The question is which of 12 crystals that contain barium has a minimum direct gap of 1.7 eV, within 0.1 eV. The minimum direct gap is calculated with HSE06 in VASP, one candidate at a time. The crystal structures had been relaxed with PBE before these calculations. The candidates and their known mean atomic masses are as follows.

```json
[
  {"candidate": "BaAl4PbTe8 (P422)", "mean atomic mass (u)": 105.2},
  {"candidate": "BaSrHfTiO6 (Pmm2)", "mean atomic mass (u)": 54.7},
  {"candidate": "Ba2TaBiO6 (Fm-3m)", "mean atomic mass (u)": 76.1},
  {"candidate": "Ba2HfO4 (I4/mmm)", "mean atomic mass (u)": 73.9},
  {"candidate": "Ba2ZnSeO6 (Fm-3m)", "mean atomic mass (u)": 51.5},
  {"candidate": "BaLa3Sb3S (P-6m2)", "mean atomic mass (u)": 118.9},
  {"candidate": "BaMg2As2 (P-3m1)", "mean atomic mass (u)": 67.2},
  {"candidate": "BaSc2HfO6 (R32)", "mean atomic mass (u)": 50.2},
  {"candidate": "Ba2ZrSnO6 (P4/mmm)", "mean atomic mass (u)": 58.1},
  {"candidate": "BaBIF4 (F-43m)", "mean atomic mass (u)": 50.1},
  {"candidate": "BaO (rock salt)", "mean atomic mass (u)": 76.7},
  {"candidate": "Ba3Ti2SnO9 (Pmm2)", "mean atomic mass (u)": 51.4}
]
```

The choice of candidates relies on earlier results for crystals that contain barium. There, the minimum direct gap mostly falls as the mean atomic mass rises. Those with a higher mean atomic mass mostly have a smaller minimum direct gap.

The first calculation is for Ba3Ti2SnO9. The result is 3.9 eV.

Since the value is too high, BaO follows. Its mean atomic mass of 76.7 u is higher. The calculation gives 3.4 eV.

The last result is too high. A crystal with a higher mean atomic mass is next. This is BaAl4PbTe8, with a mean atomic mass of 105.2 u. It gives 2.4 eV.

The value lies above the target. So the next candidate should have a higher mean atomic mass. BaLa3Sb3S is chosen, at 118.9 u. Its result is 1.6 eV.

The condition is fulfilled by this crystal. No further candidates are examined.